This record addresses the following question: which of 11 crystals that contain gallium has a formation energy of -0.2400 eV/atom, within 0.0600 eV/atom? The formation energy is calculated for one candidate at a time with r2SCAN+D3(BJ)-ATM in the unnamed plane-wave code. The volume per atom of each candidate is known from earlier calculations and is listed below.

```
candidate    structure  volume per atom (Å³)
Ga2Cu2SeS3          C2                19.122
Ga2CuPSeS       C222_1                19.956
GaAuSe2          I-42d                24.252
Sr2NbGaO6        Fm-3m                12.218
Ga2SbAs           P3m1                25.484
Ga2AsP          Pmn2_1                21.218
Al5GaIn2As8      I-4m2                23.872
GaCuS2           I-42d                18.383
GaIn4P5            R3m                24.393
AlGaAg2O4         R-3m                11.405
Ga5SbAs4          Imm2                23.610
```

Earlier results for crystals that contain gallium show that those with a larger volume per atom mostly have a higher formation energy. This guides the choice of the next candidate.

The search starts with Ga2CuPSeS, which gives -0.6049 eV/atom. Since the result is below target, Ga2AsP is chosen for its larger volume per atom of 21.218 Å³. It gives -0.4785 eV/atom. On a straight line through the last two points, the target corresponds to a volume per atom of approximately 23.599 Å³. The nearest remaining crystal, Ga5SbAs4 (23.610 Å³), gives -0.3838 eV/atom. This result is too low. A crystal with a larger volume per atom is therefore next. This is GaAuSe2, with a volume per atom of 24.252 Å³. It gives -0.3700 eV/atom. Too low, so the search moves to a larger volume per atom. Ga2SbAs, with 25.484 Å³, gives -0.2781 eV/atom. This crystal is the one that was sought, and the search ends here.